**Finding a target density of states near the Fermi level among crystals of space group Cmmm that contain tungsten**

It is to be determined which of 11 crystals of space group Cmmm that contain tungsten reaches a density of states near the Fermi level of 0.686 states/eV per atom, with a tolerance of 0.020 states/eV per atom. The calculations are run one candidate at a time in GPAW 26.7.0, with r2SCAN. The volume per atom of each candidate, known from earlier calculations, is listed in the table below.

| candidate | volume per atom (Å³) |
|---|---|
| TaNb3W4 | 16.87 |
| W2SiGe | 14.96 |
| AgW | 16.50 |
| Al2W | 15.04 |
| NbW | 16.79 |
| NbAl6W | 15.31 |
| WMo | 15.83 |
| NbW3 | 16.38 |
| Ta3W | 17.52 |
| TiAl6W | 15.14 |
| WMoSi4 | 13.45 |

Among crystals of space group Cmmm that contain tungsten, a larger volume per atom has mostly been found together with a higher density of states near the Fermi level in earlier results. The choice of the next candidate was guided by this. A first calculation for NbAl6W yields 0.352 states/eV per atom. With the result below the target, NbW is calculated next, as its volume per atom of 16.79 Å³ is larger. This yields 0.666 states/eV per atom. The target of 0.686 states/eV per atom is met within the tolerance, so this crystal is the one that was looked for.